## Electron affinity of films that contain bismuth and selection of a candidate

Among 14 films that contain bismuth, a crystal with an electron affinity of 3.53 eV ± 0.04 eV is sought. Candidates are calculated one after another using GPAW 26.7.0 at the PBE level.

For each candidate, the mean nearest-neighbour distance has been obtained in earlier calculations. These values are listed here.

| candidate | crystal structure | film | mean nearest-neighbour distance (Å) |
|---|---|---|---|
| AlInBiSb(11-20) | R3m | 4.6 Å | 2.73 |
| BiSbTe2S(010) | C2/m | 4.2 Å | 2.65 |
| Ge2BiSbTe5(010) | Cm | 12.3 Å | 2.82 |
| NbSi2BiO8(100) | I-4m2 | 3.4 Å | 1.73 |
| AlGa3Bi2As2(010) | Cm | 6.5 Å | 2.56 |
| Li3Bi(10-10) | P6_3/mmc | 8.3 Å | 2.66 |
| Ga2InBiAs2(11-20) | P3m1 | 6.4 Å | 2.60 |
| TlBiSeS(100) | C2/m | 22.6 Å | 2.95 |
| Ba2AgAuBi2(11-20) | P-6m2 | 5.0 Å | 2.96 |
| Na2Bi2TeS3(010) | Cm | 6.3 Å | 2.67 |
| NaBiTe2(11-20) | R-3m | 9.0 Å | 2.99 |
| CuBiTeSe(010) | Pmc2_1 | 4.4 Å | 2.50 |
| BiSeI(010) | Pnma | 4.2 Å | 2.75 |
| Ga2BiSb(110) | I-42d | 8.9 Å | 2.71 |

Earlier results for films that contain bismuth show that those with a larger mean nearest-neighbour distance mostly have a smaller electron affinity. This is used to guide the choice of candidates.

Starting with BiSeI(010), a value of 3.96 eV was obtained. To bring the value down, the search moved to a larger mean nearest-neighbour distance: Ba2AgAuBi2(11-20), with 2.96 Å, gave 2.86 eV. Joining the last two results by a straight line, the target corresponds to a mean nearest-neighbour distance of approximately 2.83 Å. The calculation for Ge2BiSbTe5(010), the nearest remaining candidate at 2.82 Å, gave 4.00 eV. A linear estimate from the last two points places the target near a mean nearest-neighbour distance of 2.88 Å. The closest remaining candidate is TlBiSeS(100), at 2.95 Å, which yielded 3.56 eV. The value falls within the tolerance, so the search was stopped at this crystal.